I looked for a crystal among 11 crystals of space group Cm that contain silicon whose maximum zone-centre phonon frequency without LO shift is 346.7 cm⁻¹ to within 10.0 cm⁻¹, computing one at a time with SevenNet-0 in SevenNet.

Here are the candidates with their mean nearest-neighbour distance, taken from earlier calculations:

```
candidate	mean nearest-neighbour distance (Å)
ZrTa5Si3C3	2.28
Si3GeSn6	2.59
Si7Ge4Sn	2.41
Si3Sn6Pb	2.62
SiGe8Sn	2.49
TaWMoSi6	2.63
ZrSiC2	1.99
Ta5CrSi3C3	2.26
Pt8Si7Ge	2.43
CoNi2RuSi8	2.32
Si4Ge5Sn	2.44
```

Going by past results for crystals of space group Cm that contain silicon, those with a larger mean nearest-neighbour distance mostly show a lower maximum zone-centre phonon frequency without LO shift, and the candidate is chosen accordingly. First up: Ta5CrSi3C3, giving 624.8 cm⁻¹. Since the value is too high, the next candidate is Si3Sn6Pb, whose mean nearest-neighbour distance is larger (2.62 Å). Result: 396.0 cm⁻¹. Above the target. A larger mean nearest-neighbour distance is tried with TaWMoSi6 (2.63 Å), which gives 343.6 cm⁻¹. So this one matches 346.7 cm⁻¹, and the search ends here.